Crystals that contain oxygen: screening by maximum zone-centre phonon frequency without LO shift

For 9 crystals that contain oxygen, the maximum zone-centre phonon frequency without LO shift is not yet known. The crystal that reaches 1085.8 cm⁻¹, within 10.0 cm⁻¹, is located by calculating the candidates successively with PBEsol in the unnamed code. For each of the candidates, the mean nearest-neighbour distance is already known from previous calculations and is shown below.

```
candidate  structure  mean nearest-neighbour distance (Å)
Mg2Pt3O8      P6_3mc                               2.0013
TiGeO4        Pmn2_1                               1.9023
K3NbO8         I-42m                               1.8254
CO2            I-42d                               1.3927
Al4SnO8         C2/m                               1.8267
Ge3CO8            C2                               1.6046
TiSiO4        P2_1/c                               1.7995
V3MoO8          C2/m                               1.9233
ScTaPb2O6       Amm2                               2.0404
```

Earlier results for crystals that contain oxygen show that those with a larger mean nearest-neighbour distance mostly have a lower maximum zone-centre phonon frequency without LO shift. This guides the choice of candidates.

The search begins with TiSiO4. Its maximum zone-centre phonon frequency without LO shift is calculated to be 846.3 cm⁻¹. As the result falls short of the target, the next candidate should have a smaller mean nearest-neighbour distance. CO2, with 1.3927 Å, gives 1091.5 cm⁻¹. This value agrees with the target of 1085.8 cm⁻¹ within the tolerance, so this crystal is the one sought.